Selection of a crystal with a chosen minimum direct gap from crystals that contain potassium

Among 13 crystals that contain potassium, one is sought whose minimum direct gap equals 5.32 eV to within 0.20 eV. Candidates are calculated one by one with PBE in the unnamed plane-wave code.

Values of the mean nearest-neighbour distance from earlier calculations are given below for all candidates.

| candidate | mean nearest-neighbour distance (Å) |
|---|---|
| KZnF3 (cubic perovskite) | 2.23 |
| KBa4P3O (I4/mcm) | 2.68 |
| KLaZrTiO6 (P2/m) | 2.13 |
| KLaHf2O6 (C2/m) | 2.11 |
| K2SnBr6 (P4/mnc) | 2.84 |
| K2SiF6 (Fm-3m) | 1.99 |
| KGaF4 (I-4m2) | 1.98 |
| K2Na2GeSe4 (Fddd) | 2.71 |
| KSn2BiO6 (C2/m) | 2.11 |
| KLaSn2O6 (Fm-3m) | 2.22 |
| CsKPdBr4 (Pmmm) | 2.80 |
| K2AlAgCl6 (Fm-3m) | 2.64 |
| KLaHf2O6 (Fm-3m) | 2.24 |

Previous results for crystals that contain potassium relate the two properties. Those with a larger mean nearest-neighbour distance mostly have a smaller minimum direct gap, and this directs the choice.

K2AlAgCl6 is calculated first and gives a minimum direct gap of 2.19 eV. The value lies below the target. Next comes KLaHf2O6 (C2/m), which has a smaller mean nearest-neighbour distance, namely 2.11 Å, and gives 3.81 eV. To raise the value, a candidate with a smaller mean nearest-neighbour distance is taken: KGaF4, at 1.98 Å. The result is 5.25 eV. The result matches the target of 5.32 eV within the tolerance. This crystal is the one looked for.